Which of 16 crystals that contain hafnium has a formation energy of −3.022 eV/atom, within 0.100 eV/atom? The formation energy is calculated for one candidate at a time, with PBEsol in CP2K. Earlier calculations give the mean nearest-neighbour distance of each candidate. The table below lists them.

| candidate | structure | mean nearest-neighbour distance (Å) |
|---|---|---|
| Hf3AlC2 | P6_3/mmc | 2.36 |
| HfGeO4 | Pmn2_1 | 1.95 |
| HfTi2Nb2N5 | R3m | 2.16 |
| Hf2TiGeO8 | P2/m | 1.97 |
| HfO2 | fluorite | 2.17 |
| HfGeO3 | cubic perovskite | 2.19 |
| HfSi2SnO8 | Pmmm | 1.85 |
| HfSnS4 | Pc | 2.56 |
| ScHfW2Mo2 | Imm2 | 2.81 |
| HfTi2O6 | C222 | 1.82 |
| Ba2HfTiO6 | P4/mmm | 2.18 |
| ZrHf2Pb3O9 | Cm | 2.12 |
| Hf2Ag | I4/mmm | 2.97 |
| HfTiGe2O8 | P-1 | 1.93 |
| HfTiO4 | I4_1/a | 1.90 |
| ZrHfO4 | Pban | 2.05 |

Earlier results for crystals that contain hafnium suggest a rule. A larger mean nearest-neighbour distance mostly comes with a higher formation energy. Candidates were chosen with this in mind.

HfGeO3 is calculated first. Its formation energy comes out as −2.322 eV/atom. This exceeds the target. Hf2TiGeO8 is chosen next, since its mean nearest-neighbour distance of 1.97 Å is smaller. The result is −2.989 eV/atom. This crystal is the one sought. The search needed two runs in total.